Among 13 crystals that contain copper, which one has an entropy at 298 K of 36 J/(K·mol of atoms), within 1 J/(K·mol of atoms)? Calculations with PBEsol in VASP 6.6.1 check one candidate at a time.

The mean atomic mass of each candidate is already known:

| candidate | mean atomic mass (u) |
|---|---|
| Al3Cu (I4/mmm) | 36.1 |
| Li2CuSb (F-43m) | 49.8 |
| AlIn2Cu3O6 (C2/m) | 45.3 |
| NbCu3S4 (P-43m) | 51.5 |
| Ba2CuBrO2 (R-3m) | 75.0 |
| AlNiCu (Imm2) | 49.7 |
| CaCu2Si2 (Fmmm) | 44.7 |
| TaCu3Te4 (P-43m) | 110.2 |
| TaGaCu2 (Heusler) | 94.4 |
| CuRhO2 (R-3m) | 49.6 |
| AlCuSe2 (I-42d) | 62.1 |
| Al2NiCu (R3m) | 44.1 |
| K3Cu3As2 (R-3m) | 57.2 |

We choose by mean atomic mass. For crystals that contain copper, a higher mean atomic mass has mostly gone with a higher entropy at 298 K.

The first candidate is CuRhO2. Its entropy at 298 K comes out as 20 J/(K·mol of atoms). Below the target. The next candidate, TaCu3Te4, has a higher mean atomic mass of 110.2 u. It gives 40 J/(K·mol of atoms). A linear estimate from the last two results gives a mean atomic mass of about 98.1 u. The closest remaining candidate is TaGaCu2 (94.4 u). Its result is 39 J/(K·mol of atoms). Too high. Next is Ba2CuBrO2, whose mean atomic mass is lower (75.0 u). The result is 36 J/(K·mol of atoms). The result meets 36 J/(K·mol of atoms). This is the crystal we sought, found after four runs.